At which pressure does the volume per atom of LaS (rock salt) reach 23.05 Å³, within 0.07 Å³? Calculations with PBEsol in Quantum ESPRESSO 7.5 answer this. Only the values 0, 2, 4 and 6 GPa can be sampled in the calculations.

At 0 GPa, the first run gives 24.47 Å³.

The value is too high at this point. We moved to 4 GPa, since pressure lowers the volume per atom. The new value is 23.49 Å³.

From a straight line through the last two points, the target lies at about 5.8 GPa. The run at 6 GPa gives 23.08 Å³.

This is within the tolerance of the target. The search ends here.